### Biaxial strain in the (111) plane required for a target minimum direct gap in NaBr (rock salt)

Question: at which biaxial strain in the (111) plane does the minimum direct gap of NaBr (rock salt) reach 7.77 eV, within 0.02 eV? The answer is obtained from GLLB-SC calculations in GPAW. All structures had been relaxed with r2SCAN before these calculations. Calculations are available only at 0, +1, +2 and +3 %.

The first run, at 0 %, gives 7.89 eV. Run 1 was placed at a boundary setting and returned a value above the target. All remaining candidates lie on one side of it. The next run, at +1 %, returned 7.78 eV. The deviation from the target 7.77 eV is within the tolerance, so the search stops here.